The question is which biaxial strain in the (0001) plane brings the band gap of GaN (wurtzite) to 1.701 eV, within 0.020 eV. Calculations with LDA in FLEUR answer it. The geometries are PBEsol-relaxed. The set of possible settings is limited to -2, -1, 0, +1 and +2 %.

Starting at -1 % yields 1.990 eV. The value is too high, and one run gives no direction. So the next run is at 0 %. It gives 1.948 eV. Right direction, too small a step. The next setting is +1 %. It yields 1.851 eV. The linear estimate from the last two runs is about +2.5 %. The closest setting on offer is +2 %. The result is 1.710 eV. This meets the target of 1.701 eV within the tolerance. The search stops after four runs.